Exercise: adjusting the strain along [100] under uniaxial stress to set the minimum direct gap of YScIn2N4 (Pmm2)

For YScIn2N4 (Pmm2), which strain along [100] under uniaxial stress gives a minimum direct gap of 1.356 eV, to within 0.007 eV? Calculations with optB86b-vdW, run in VASP, will tell us. Calculations are possible at -0.8, 0, +0.8 and +1.6 %, but not at any setting in between.

Starting at 0 %, we obtain 1.459 eV. The result is above the target. To find which way to go, we make a second run at -0.8 %, which gives 1.498 eV. A linear estimate from the last two runs puts the target at about +2.11 %. The nearest setting we can use is +1.6 %, giving 1.353 eV. The target of 1.356 eV is met within the tolerance, and the search ends here.